At which biaxial strain in the (100) plane does the volume per atom of GaInSbAs (Pmm2) come to 28.62 Å³, give or take 0.09 Å³? We answer this with PBE+D3 runs in GPAW. The available settings are limited to -2.4, -1.2, 0, +1.2 and +2.4 %, and the answer must be sought among these.

At 0 % the first run comes out at 29.06 Å³.

With the value too high and knowing that stretching a crystal usually gives it more volume, we step over to −2.4 %. That run gives 28.20 Å³.

From a straight line through the two latest results, the target should be near −1.2 %. At −1.2 %, the closest option, the result is 28.61 Å³.

That matches 28.62 Å³ within the tolerance. Search finished.